Among 13 crystals that contain bismuth, which one has a maximum zone-centre phonon frequency without LO shift of 215 cm⁻¹ (within 10 cm⁻¹)? We compute candidates singly with PBE in SIESTA.

We start from the known mean atomic mass of all candidates:

```
candidate          mean atomic mass (u)
LuYAu2Bi4 (P4mm)                 186.72
Ba3LaBi2 (Immm)                  161.48
AgBiO2 (R-3m)                     87.21
CuAgSnBi (Pmm2)                  124.78
Sc2BiN3 (Immm)                    56.82
BiF3 (Fm-3m)                      66.49
YCd4BiO4 (P4/mmm)                 81.15
Zn2BiBr (R-3m)                   104.91
Cs2RbBiF6 (Fm-3m)                 67.43
SrAuBi (P6_3/mmc)                164.52
YBi (rock salt)                  148.94
MgTiNi2Bi2 (R3m)                 101.25
GaBiN2 (R-3m)                     76.68
```

Earlier results on crystals that contain bismuth guide the search. In that group, crystals whose mean atomic mass is higher mostly have a lower maximum zone-centre phonon frequency without LO shift. A first calculation for LuYAu2Bi4 yields 131 cm⁻¹. Too low, so we turn to a lower mean atomic mass and pick SrAuBi (164.52 u). The result is 125 cm⁻¹. This result for SrAuBi departs from the target despite its mean atomic mass, so the rule of thumb has limits. The search goes on. We need a lower mean atomic mass and take YBi, with 148.94 u. It returns 140 cm⁻¹. A straight line through the last two results places the target at a mean atomic mass of about 71.04 u. Among the remaining candidates, Cs2RbBiF6 comes nearest, with 67.43 u, and gives 453 cm⁻¹. Fitting a straight line to the last two results places the target at a mean atomic mass of about 129.41 u. CuAgSnBi, at 124.78 u, is the closest of those left, and its result is 211 cm⁻¹. This meets the target 215 cm⁻¹, so this crystal is the one we look for. The search ends after five runs.